The aim was to find the pressure at which the minimum direct gap of SiO2 (C2) reached 7.461 eV, within 0.020 eV. This was determined by calculations with HSE06@PBE in GPAW 26.7.0. The calculations used structures that had previously been relaxed with PBE. Runs were possible only at the following settings: 0, 2.5, 5 and 10 GPa.

The search began at 2.5 GPa, where the result was 7.620 eV.

Being too high, the result called for a second run, since one run alone did not indicate the direction. At 10 GPa, the value was 7.790 eV.

Since the previous step moved away from the target, the setting was changed to 0 GPa, on the opposite side. The result was 7.473 eV.

This met the target of 7.461 eV within the tolerance, and no further runs were made.